The task in this entry is to find, among 11 crystals of space group P4/mmm, one whose bulk modulus is 162.8 GPa within 7.0 GPa. Each candidate is calculated separately with PBEsol in VASP. I list the volume per atom of each candidate as found in earlier calculations.

```
candidate,volume per atom (Å³)
NbAg,16.77
Cu2AgRh,13.18
BaPd2Bi2,26.63
NbVC2,10.01
VWSi4,12.95
SrCaLi2H6,9.88
AlNi,11.72
Li2AgN,15.62
Zn2SeS,17.14
Cs2YAgCl6,30.83
Sc3AlN4,10.59
```

Among crystals of space group P4/mmm, a larger volume per atom has mostly gone with a lower bulk modulus in earlier results. I let this guide which candidate to try.

I start with BaPd2Bi2 and obtain 59.4 GPa. Too low. I therefore pick Zn2SeS, whose volume per atom is smaller at 17.14 Å³, and obtain 90.0 GPa. Since the result lies below the target, I choose a candidate with a smaller volume per atom. It is AlNi (11.72 Å³), and the result is 173.2 GPa. A linear estimate from the last two results places the target near a volume per atom of 12.40 Å³. The closest remaining candidate is VWSi4 (12.95 Å³). It gives 208.7 GPa. Contrary to the rule of thumb, VWSi4 lands further from the target. The volume per atom evidently does not decide everything, and the search goes on. Since the result lies above the target, I choose a candidate with a larger volume per atom. It is NbAg (16.77 Å³), and the result is 166.4 GPa. With this result the crystal matches the target, and I stop.